## VCrCl6 (single layer): setting the maximum atomic spin moment by changing the share of Cl replaced by Br

The target is a maximum atomic spin moment of 3.022 μB for VCrCl6 (single layer), with a tolerance of 0.008 μB. The share of Cl replaced by Br is varied, and each setting is calculated with HSE06 in VASP 6.6.1. These calculations start from structures relaxed with a different method, PBEsol. Only the values 0, 50, 83.3 and 100 % can be sampled in the calculations.

The search begins at 0 %, which gives 3.000 μB. Run one used the outermost setting, and the value came out too low. The remaining settings are all on one side. The search moved to 83.3 %. This run gave 3.071 μB. The last two runs, joined by a straight line, point to about 26 %. At 50 %, the nearest available setting, the result is 3.039 μB. The results for 0 % and 50 % lie on either side of the target of 3.022 μB. These settings are neighbours. Neither is within the tolerance, so no setting fits. The nearest result is 3.039 μB, from 50 %. Between the two, a straight line reaches the target at about 28 %.